**Looking through crystals of space group F-43m for the right mean nearest-neighbour distance**

This search goes through 10 crystals of space group F-43m looking for a mean nearest-neighbour distance of 2.6464 Å, within 0.0400 Å. We run PBEsol in VASP 6.6.1 on one candidate at a time. The table gives the known mean atomic mass of each candidate.

| candidate | mean atomic mass (u) |
|---|---|
| CaScPbBiO6 | 59.72 |
| TiAlAgIr | 93.73 |
| TaNbV4 | 79.60 |
| CaZrSnPbO6 | 55.32 |
| LuYMgOs | 119.60 |
| MgCdAgSn | 90.82 |
| CsRbW4O12 | 63.65 |
| GdScIr4 | 161.85 |
| BaTiPt4 | 160.92 |
| ZnAl4CdO8 | 29.55 |

Among crystals of space group F-43m, a higher mean atomic mass has mostly gone with a larger mean nearest-neighbour distance in earlier results, so that is our guide here. First up is GdScIr4, with a mean nearest-neighbour distance of 2.7734 Å. The result is above the target, so the next pick has a lower mean atomic mass. That is BaTiPt4, with 160.92 u, and it gives 2.8462 Å. With BaTiPt4, the value went the wrong way. So the mean atomic mass is only part of the picture, and we continue. To bring the value down to the target, we chose a crystal with a lower mean atomic mass, namely LuYMgOs at 119.60 u. The result is 2.9935 Å. The rule of thumb did not hold for LuYMgOs, whose result is further from the target. Other factors besides the mean atomic mass play a part, so we keep going. To bring the value down to the target, we chose a crystal with a lower mean atomic mass, namely TaNbV4 at 79.60 u. The result is 2.6390 Å. So this is the crystal we were looking for, and the search ends after four runs.